The aim is to find the biaxial strain in the (001) plane that gives ZrHf3O8 (P1) a volume per atom of 11.57 Å³, to within 0.02 Å³. Runs with PBE in VASP 6.6.1 settle the question. Runs are available only at the following settings: -1.5, -0.75, 0, +0.75 and +1.5 %.

The first calculation is done at -1.5 % and comes out at 11.11 Å³.
So far the result is too low. It is known that stretching a crystal usually gives it more volume, which points the search toward 0 %. That run gives 11.34 Å³.
Drawing a straight line through the last two results puts the target near +1.50 %. The closest setting on offer is +1.5 %, and it gives 11.57 Å³.
The result lies within the tolerance, and the search is finished.